Search among crystals that contain niobium for a crystal with a specified density of states near the Fermi level

We searched 13 crystals that contain niobium for a crystal whose density of states near the Fermi level equals 0.378 states/eV per atom to within 0.030 states/eV per atom, calculating one candidate at a time with PBEsol in VASP. For each candidate, the volume per atom was already available from earlier calculations and is listed here.

| candidate | volume per atom (Å³) |
|---|---|
| NbMn (Cmmm) | 14.016 |
| TiTaNbC3 (Imm2) | 10.648 |
| Nb3Pt4 (I4/mmm) | 16.237 |
| Ta2Nb2CN (P3m1) | 13.516 |
| NbVSe4 (Cmmm) | 21.175 |
| Ta2NbCN2 (P3m1) | 10.846 |
| Nb2WCN2 (Immm) | 10.638 |
| Ta2Nb (P-3m1) | 17.614 |
| TaNbSiC (Pmm2) | 14.221 |
| ZrHf2NbSi4 (Pmmm) | 16.713 |
| NbMo2CN2 (P3m1) | 10.277 |
| NbMo2Se4 (C2/m) | 18.300 |
| NbRuBr2N2 (P-6m2) | 17.064 |

For crystals that contain niobium, previous results indicated that a larger volume per atom was mostly accompanied by a higher density of states near the Fermi level. This trend was used to choose the next candidate.

Starting with TiTaNbC3, we obtained 0.316 states/eV per atom. Since the value fell short of the target, the next candidate had a larger volume per atom. This was Ta2Nb2CN (13.516 Å³), which gave 0.379 states/eV per atom. This crystal met the requirement, and the search ended after two runs.